**Matching a target elastic constant C44 within crystals of space group P3m1 that contain carbon**

The search covers 12 crystals of space group P3m1 that contain carbon. The goal is an elastic constant C44 of 100.7 GPa within 7.0 GPa, calculated for each candidate in turn with PBEsol in VASP.

The following table shows, for each candidate, the formation energy that earlier calculations report.

\begin{tabular}{lr}
\hline
candidate & formation energy (eV/atom) \\
\hline
NbCrC & -0.2757 \\
Si7C & 0.2336 \\
Hf2WCN2 & -0.9980 \\
Sc2CS & -0.8757 \\
Al2CS & -0.4517 \\
Si3GeC4 & -0.1013 \\
TaNb2CN2 & -1.0270 \\
ZrHf2C2N & -1.3761 \\
Hf2TiCN2 & -1.6588 \\
Si2SnC3 & 0.2168 \\
Nb2WCN2 & -0.9213 \\
NbMo2CN2 & -0.6629 \\
\hline
\end{tabular}

Earlier results for crystals of space group P3m1 that contain carbon show that a higher formation energy mostly goes with a lower elastic constant C44. We use this to choose the next candidate. The search begins with Al2CS. The calculation yields an elastic constant C44 of 39.3 GPa. That is too low, so the next candidate has a lower formation energy: Nb2WCN2, with -0.9213 eV/atom. It gives 247.7 GPa. From a linear estimate, the target sits at a formation energy of about -0.5901 eV/atom. NbMo2CN2, with -0.6629 eV/atom, is the nearest candidate left and gives 193.5 GPa. After three runs, the search stops. The results and the search rule put the formation energy of the wanted crystal between -0.6629 eV/atom and -0.4517 eV/atom. No untried candidate falls in this window, so the search returns no crystal. Of all results, Al2CS comes closest, with 39.3 GPa.